At which pressure does the minimum optical phonon frequency of MnAu2 (I4/mmm) reach 75.59 cm⁻¹, within 2.00 cm⁻¹? Calculations with CHGNet 0.3.0 in the chgnet package answer this. The calculations can be done at 0, 5, 10 and 15 GPa only.

We start at 0 GPa. The result is 61.43 cm⁻¹. The search started from an extreme setting. That run gave a value that was too low. All remaining settings therefore lie on one side. The next choice was 5 GPa, which gave 76.35 cm⁻¹.

This is close enough to the target of 75.59 cm⁻¹. The search stops here. The runs suggest, by interpolation, that 75.59 cm⁻¹ is reached exactly at about 4.75 GPa.